The search looks among 11 crystals that contain germanium for one with a minimum direct gap of 1.85 eV, to within 0.20 eV. Candidates are calculated one after the other with GLLB-SC in GPAW. All structures used here had previously been relaxed with PBEsol. Already available for all candidates is the mean atomic mass, listed here:

```
candidate     structure  mean atomic mass (u)
HfGe2N4             R3m                  54.3
GeO2             P3_221                  34.9
GeSnTeS             R3m                  87.8
ZrHf2Si2GeN8         C2                  49.2
SiGeO4             Cmmm                  27.5
HfTiGe2O8            Pm                  41.6
Si5Ge7               Cm                  54.1
SiGe              P-3m1                  50.4
Si3Ge2C3           Fmm2                  33.2
SiGe3             P-4m2                  61.5
ZrHfGeSnO8           Pm                  49.1
```

For crystals that contain germanium, earlier results suggest that the minimum direct gap is mostly smaller where the mean atomic mass is higher. The choice of candidates follows this trend. Starting with HfTiGe2O8, the minimum direct gap comes out at 5.97 eV. The result is above the target. The next candidate, GeSnTeS, has a higher mean atomic mass of 87.8 u and gives 0.37 eV. Too low, so HfGe2N4 is tried next, with a lower mean atomic mass of 54.3 u. Its result is 2.15 eV. On a straight line through the two latest results, the target corresponds to a mean atomic mass near 59.9 u. Next is SiGe3, the closest of those left at 61.5 u. It gives 0.87 eV. The search ended without a match. Judging by the results so far and the rule that guided the search, the wanted crystal should have a mean atomic mass between 54.3 u and 61.5 u, but none of the untried candidates falls in that range. The closest result was that of HfGe2N4, at 2.15 eV.